**Selection of crystals of space group P3m1 by mean nearest-neighbour distance**

The question addressed here is which of 10 crystals of space group P3m1 has a mean nearest-neighbour distance of 2.7397 Å, within 0.0200 Å. The mean nearest-neighbour distance is calculated for one candidate at a time with PET-OMAD-S in UPET.

The following table lists the candidates together with their mean atomic mass, which is already known.

| candidate | mean atomic mass (u) |
|---|---|
| Ge4SnPb | 103 |
| Si5Ge | 36 |
| Ga2InBi3N6 | 80 |
| NbAl2Si5C4 | 28 |
| Cd2PbSe3 | 111 |
| MgZnPI | 62 |
| Ge7Sn | 78 |
| Si4GeC5 | 25 |
| Al2GaIn3P6 | 54 |
| TaW | 182 |

Earlier results for crystals of space group P3m1 show that those with a higher mean atomic mass mostly have a larger mean nearest-neighbour distance, and this tendency guides the choice of candidates.

The initial candidate, Si5Ge, gives a value of 2.3573 Å. Since the value falls short of the target, the search turns to a crystal with a higher mean atomic mass, namely Ge4SnPb (103 u). The result is 2.5687 Å. Because this value is below the target, the next calculation concerns Cd2PbSe3, whose mean atomic mass is higher, at 111 u. It returns 2.6801 Å. As the result is too low, TaW is chosen next, its mean atomic mass of 182 u being higher. It produces 2.7299 Å. Accordingly, this is the crystal sought, and no further candidates need to be examined.